Among 12 films that contain cobalt, we look for a density of states near the Fermi level of 1.02 states/eV per atom within 0.02 states/eV per atom. Candidates are run one after another, with PBEsol in Quantum ESPRESSO. Earlier calculations give the mean nearest-neighbour distance of each candidate. They are listed below.

| candidate | crystal structure | film | mean nearest-neighbour distance (Å) |
|---|---|---|---|
| MnCoSi(100) | Pnma | 11.2 Å | 2.2862 |
| CoSi2(311) | fluorite | 9.6 Å | 2.2710 |
| LaCoAgGe2(100) | I-4m2 | 8.4 Å | 2.5230 |
| TiCoSi4(010) | Amm2 | 3.5 Å | 2.3423 |
| Co6Pd(100) | C2/m | 7.8 Å | 2.3554 |
| CoCu(11-20) | WC type | 6.1 Å | 2.3590 |
| TiCoSi(010) | Pnma | 5.5 Å | 2.3422 |
| MnCoB2(100) | Pmn2_1 | 7.5 Å | 1.9293 |
| Al3CoCu(11-20) | P3m1 | 6.1 Å | 2.4018 |
| CoNiSi2Ge2(11-20) | R3m | 3.9 Å | 2.3094 |
| Al3Co(11-20) | R-3m | 4.2 Å | 2.4626 |
| FeCo5(001) | P2/m | 18.1 Å | 2.4318 |

For films that contain cobalt, those with a larger mean nearest-neighbour distance mostly have a higher density of states near the Fermi level. We use this to choose the next candidate. We start with TiCoSi4(010), which gives 0.80 states/eV per atom. Since the result is too low, the next candidate has a larger mean nearest-neighbour distance: FeCo5(001), at 2.4318 Å, giving 1.01 states/eV per atom. That matches 1.02 states/eV per atom. The search ends after two runs.